## Selection of a crystal with a given longitudinal speed of sound from crystals that contain antimony

Sought is a crystal among 12 crystals that contain antimony whose longitudinal speed of sound is 4.7 km/s (within 0.1 km/s). Candidates are calculated one after the other with PBE, using VASP. Values of mean nearest-neighbour distance, known for each candidate from previous calculations, are summarised in the following table.

| candidate | structure | mean nearest-neighbour distance (Å) |
|---|---|---|
| Ga4SbAs2P | P-42m | 2.478 |
| Ru2Sb2TeS | P2_1 | 2.510 |
| BaMg2Sb2 | P-3m1 | 3.046 |
| YNiSb | half-Heusler | 2.755 |
| B3SbAsP | P3m1 | 2.050 |
| Al4SbAs2P | P-42m | 2.473 |
| Na4Au2SbAs | Amm2 | 2.834 |
| Al4SbAs3 | Amm2 | 2.510 |
| Al4InSb5 | R3m | 2.707 |
| In4SbAsP2 | R3m | 2.633 |
| K4AgAuSb2 | C2/m | 3.146 |
| GaIn3SbP3 | R3m | 2.529 |

Previous calculations on crystals that contain antimony mostly show a lower longitudinal speed of sound for those with a larger mean nearest-neighbour distance. The search was guided accordingly.

The first candidate is K4AgAuSb2, for which 2.6 km/s is obtained.

The result is below the target. Al4InSb5, whose mean nearest-neighbour distance is smaller (2.707 Å), is calculated next, and 4.3 km/s is obtained.

Fitting a straight line to the last two results gives a mean nearest-neighbour distance of about 2.604 Å. So In4SbAsP2 is next, at 2.633 Å. Its result is 4.0 km/s.

For In4SbAsP2, the value moved away from the target, contrary to the rule of thumb. The mean nearest-neighbour distance is therefore not the only factor, and the search goes on. Since the value is too low, a smaller mean nearest-neighbour distance is looked for. Ga4SbAs2P (2.478 Å) is chosen and gives 4.7 km/s.

This crystal is therefore the one that was sought, and the search ends after four runs.